Among films with (010) faces, a crystal with the wanted ionisation energy

Among 10 films with (010) faces, the aim is to find a crystal with an ionisation energy of 5.328 eV, within 0.100 eV. The calculations use PBE in GPAW and treat one candidate at a time.

For each candidate, the band gap is already known from earlier calculations and is given below.

\begin{tabular}{lrrr}
\hline
candidate & crystal structure & film & band gap (eV) \\
\hline
AlInO3(010) & Cc & 9.2 Å & 2.047 \\
GaIn5As6(010) & Cm & 13.0 Å & 0.487 \\
NaInI2(010) & – & 12 Å, Na at the surface & 1.423 \\
CuAgGeSe3(010) & Cm & 8.2 Å & 0.596 \\
CaMgF4(010) & Cmmm & 14.3 Å & 5.801 \\
Mg3ZnO4(010) & C2/m & 7.6 Å & 1.323 \\
Sb2As2Te3S3(010) & C2/m & 4.0 Å & 1.466 \\
Cs2BrCl(010) & C2/m & 12.8 Å & 3.813 \\
ZrWN2O2(010) & Pc & 10.2 Å & 2.105 \\
ZrGeO4(010) & P2\_1/m & 7.4 Å & 3.315 \\
\hline
\end{tabular}

Among films with (010) faces, a larger band gap has mostly gone with a higher ionisation energy in earlier results, and the search uses this as a guide.

1. The first result is that of AlInO3(010): 6.566 eV.
2. The result lies above the target. The next candidate therefore has a smaller band gap: GaIn5As6(010), at 0.487 eV, which gives 4.822 eV.
3. The last two results, joined by a straight line, point to a band gap of about 0.940 eV. Running CuAgGeSe3(010) (0.596 eV), the nearest remaining, gives 5.212 eV.
4. This is too low, so a crystal with a larger band gap is next: NaInI2(010), whose band gap is 1.423 eV. It gives 4.256 eV.
5. Contrary to the rule of thumb, NaInI2(010) lies further from the target, which shows that the band gap alone does not decide the result. The search goes on. With the value too low, a candidate with a larger band gap follows. Sb2As2Te3S3(010), whose band gap is 1.466 eV, gives 5.301 eV.

The crystal therefore meets the condition, and no further candidates need to be checked.